For AlRu (CsCl type), we search for the share of Ru replaced by Gd that brings the lattice parameter a to 3.0019 Å, allowing a deviation of 0.0070 Å. All runs use r2SCAN in VASP 6.6.1. Only the following settings are available for runs: 0, 6.25, 12.5 and 25 %.

A first calculation at 25 % yields 3.1384 Å.
The result at the extreme setting exceeds the target, which leaves settings on a single side. Of these, 12.5 % is the next to run, and it returns 3.0574 Å.
The linear estimate from the last two runs is about 3.9 %. The nearest setting we can use is 6.25 %, and it yields 3.0172 Å.
The change was in the right direction but too small. Going further, to 0 %, we find 2.9827 Å.
The available settings 0 % and 6.25 % are neighbours, and the target of 3.0019 Å lies between their results, yet neither result is within the tolerance. The closest of the two is 6.25 %, with 3.0172 Å. A straight line between the two results reaches the target at about 3.5 %.